# Using biaxial strain in the (100) plane to adjust the volume per atom of Si3Ge5Sn2 (I-4m2)

For Si3Ge5Sn2 (I-4m2), the volume per atom depends on the biaxial strain in the (100) plane. We look for the setting that gives 25.26 Å³, within 0.07 Å³, using MACE-MPA-0 in MACE. The choice is restricted. Runs are possible at -1.5, 0, +1.5 and +3 %, and not at values in between.

The search begins at +1.5 %, and this run gives 24.82 Å³.

Here the result is too low. Since stretching a crystal usually gives it more volume, we can tell where to look rather than guess. The next run uses +3 %, and it yields 25.29 Å³. This is within the tolerance of the target, so the search ends after two runs.